Search among crystals that contain gallium for a target volume per atom

Using rev-vdW-DF2 in CP2K, we searched among 15 crystals that contain gallium for one whose volume per atom is 12.334 Å³, allowing a deviation of 0.900 Å³, and calculated the candidates one by one.

The table below gives the mean atomic mass of each candidate, which was known before the search began.

```
candidate       structure  mean atomic mass (u)
Sc6Al3GaIn2N12        P-1                 34.09
AlGaIn2As4            I-4                 78.25
GaGe2BiTe5            R3m                118.00
Ga2InAu2         P6_3/mmc                129.64
GaSb             wurtzite                 95.74
ScAl4GaN6              Cm                 25.55
GaPd2               P-62m                 94.19
Li2AlGaC2           P-4m2                 22.43
LiGaO2               R-3m                 27.17
ScGaO3                R3m                 32.54
Ga2InSb3             Imm2                103.26
GaInSb2             P-4m2                107.02
AlGaInN3             P2_1                 42.26
GaIn2Bi2P           I-4m2                124.72
Ga3SbAsP             Imm2                 72.80
```

The selection was guided by the trend seen earlier for crystals that contain gallium, in which a higher mean atomic mass mostly comes with a larger volume per atom.

The search opened with GaSb, which gave 30.130 Å³. Since the value lay above the target, the next candidate was Li2AlGaC2, which has a lower mean atomic mass of 22.43 u, and its calculation returned 10.097 Å³. The last two results, joined by a straight line, suggest a mean atomic mass of about 30.62 u. The nearest remaining candidate is ScGaO3 (32.54 u), for which we found 11.826 Å³. The search therefore stopped with this crystal as the one being looked for.